Selecting from crystals of three elements by maximum instantaneous d-shell moment

Which of 12 crystals of three elements has a maximum instantaneous d-shell moment within 0.06 μB of 1.47 μB? Candidates are calculated one by one with PBEsol+DMFT in w2dynamics. The crystal structures were relaxed with r2SCAN before these calculations. DMFT describes the paramagnet at 600 K.

Earlier calculations provide the maximum lasting d-shell moment of all candidates. They are collected in the table below.

```
candidate,max. lasting moment of a d shell (μB)
Hf2TiN3 (P2_1/m),0.1
NiCu2Sn (Amm2),0.1
InNi4Ge3 (Im-3m),0.0
Hf3NbN4 (Pmmm),0.1
Cr3W2N5 (P-6m2),1.7
Ti2Co3Pt3 (R-3m),0.5
TiTaSi (P4/nmm),0.1
CrCo10W (Cm),0.6
MnCo2Sb (Heusler),3.6
Ti6NO2 (P-31m),0.1
Ta2CuO6 (P4_2/mnm),0.9
TaMoC2 (Pmm2),0.1
```

Among crystals of three elements, a larger maximum lasting d-shell moment has mostly gone with a larger maximum instantaneous d-shell moment in earlier results. The choice of candidates follows this trend.

1. InNi4Ge3 is calculated first and gives 0.95 μB.
2. The value falls short of the target, so the search moves to a larger maximum lasting d-shell moment. CrCo10W, at 0.6 μB, gives 2.07 μB.
3. To bring the value down, Hf2TiN3 is calculated next, with a smaller maximum lasting d-shell moment of 0.1 μB. It yields 1.46 μB.

The result matches the target of 1.47 μB within the tolerance, so this crystal is the one sought.